Here the question was which of 12 crystals that contain hafnium reaches an effective hole mass of 0.570 mₑ, to within 0.050 mₑ. The candidates were done one after another with TPSS in VASP. The structures were not relaxed with the same method. That step had been done with r2SCAN beforehand. Previous calculations provide the band gap of all candidates, as follows:

```
candidate           band gap (eV)
Hf2GeO6 (P-3m1)               2.4
ZrHfTi2O8 (P2)                2.8
ZrHfGe2O8 (P2)                3.3
HfSnPb2O6 (Pmm2)              2.8
HfTiPb2O6 (P4mm)              2.5
HfSi3S8 (C2/m)                0.5
KScHf2O6 (Amm2)               3.6
KYHf2O6 (P4/mmm)              3.2
ZrHfSi2O8 (P2)                3.4
Hf2NbAlO8 (I-4)               3.1
HfSnO4 (R-3m)                 2.5
Ba2HfTiO6 (P4/mmm)            1.9
```

For crystals that contain hafnium, earlier results suggest a trend: the band gap and the effective hole mass tend to rise together, so those with a larger band gap mostly have a larger effective hole mass. This guides which one to pick.

The first candidate is ZrHfSi2O8, and its effective hole mass comes out at 1.421 mₑ. The result is above the target. I therefore moved to a crystal with a smaller band gap, namely Ba2HfTiO6 (1.9 eV), which gives 1.215 mₑ. Too high, so the next choice is a crystal whose band gap is smaller. That is HfSi3S8, at 0.5 eV, and it comes out at 0.555 mₑ. That is close enough to 0.570 mₑ, so the search stops with this crystal.